The task is to pick, from 13 crystals of three elements, one with a minimum direct gap of 3.153 eV, allowing 0.200 eV either way. The minimum direct gap of each candidate is calculated with WC in GPAW 26.7.0, one at a time. The structures themselves come from an earlier relaxation with PBE, not from the method used for the properties. To guide the search, we can use the mean atomic mass of each candidate, which is already known and given in the table.

```
candidate  structure  mean atomic mass (u)
AlGa2Sb3        Imm2                    89
Ga2InN3           R3                    49
ScAlN2          R-3m                    25
VTl3Se4        I-43m                   122
HfSiO4        Pmc2_1                    45
Cd6Te5S           Cm                   112
BaTiO3           R3m                    47
ZrSiO4          F222                    31
Ga2AsP           R3m                    61
LiInBr2       P4/mmm                    70
LiAlO2      P4_12_12                    16
SiGeO4          R-3m                    27
RbFeTe2         C2/c                    99
```

A useful guide here comes from earlier results for crystals of three elements. In these, a higher mean atomic mass is mostly found together with a smaller minimum direct gap, and we chose candidates accordingly.

First we calculate AlGa2Sb3, which gives 0.174 eV. Since we are below the target, we look for a lower mean atomic mass. For ZrSiO4 it is 31 u, and the result is 4.858 eV. If the result changes linearly with the mean atomic mass through the last two points, the target lies at about 52 u. We therefore take Ga2InN3, whose mean atomic mass of 49 u is the closest left, and get 0.679 eV. The last two results define a straight line, which meets the target at a mean atomic mass of about 38 u. Of the remaining candidates, HfSiO4 with 45 u is nearest to this, and it gives 4.919 eV. We need to bring the value down, so the next crystal should have a higher mean atomic mass. We pick BaTiO3 (47 u) and get 3.025 eV. This is the crystal we were looking for, so the search ends here after five runs.